# Tuning the band gap of AlIn5N6 (P31m) by share of In replaced by Ga

The aim is to determine at which share of In replaced by Ga the band gap of AlIn5N6 (P31m) reaches 2.9 eV, within 0.1 eV. This is addressed with calculations at the LAK level in VASP 6.6.1. All calculations used structures that had previously been relaxed with PBE. Calculations are available only at 0, 40, 60, 80 and 100 %.

The first run, at 60 %, gives 1.7 eV. The value is too low, and one run alone does not indicate the direction of change. A second run at 40 % is therefore made, giving 1.5 eV. The result moved the wrong way. A run at 80 %, on the opposite side, gives 2.3 eV. The last step moved the value in the right direction but not far enough. The next run is at 100 %, further along, and gives 2.9 eV. The value is thus close enough to the target of 2.9 eV, and the search concludes.